For CaO (rock salt), the pressure is sought at which the bulk modulus comes to 159.0 GPa within 3.0 GPa. The runs use PET-OMAD-S in UPET. Calculations are available only at the following settings: 0, 4, 8, 12 and 16 GPa.

The run at 16 GPa comes first and gives 173.7 GPa. Because the first setting lay at the limit of the range and the value came out too high, only one side is left to search. The run at 8 GPa gives 145.2 GPa. A straight line through the two latest runs gives about 11.9 GPa. Rounded to the nearest setting, 12 GPa, the run yields 158.5 GPa. The target of 159.0 GPa is thus met within the tolerance, and the search stops here.